Control of the density of SrIrPb2O6 (Fm-3m) by way of the pressure

At which pressure does the density of SrIrPb2O6 (Fm-3m) reach 9.417 g/cm³, within 0.040 g/cm³? Calculations with LDA in SIESTA are used to find out. Results can be obtained at 0, 3, 6, 9 and 12 GPa, but not at intermediate settings.

Run one is made at 0 GPa and gives 9.031 g/cm³. It is established that pressure raises the density. With the value so far too low, the search continues at 3 GPa. The result is 9.229 g/cm³. A linear estimate from the last two results puts the target near 5.8 GPa. The closest setting available, 6 GPa, gives 9.410 g/cm³. The search ends here, after three runs. The result is within the tolerance.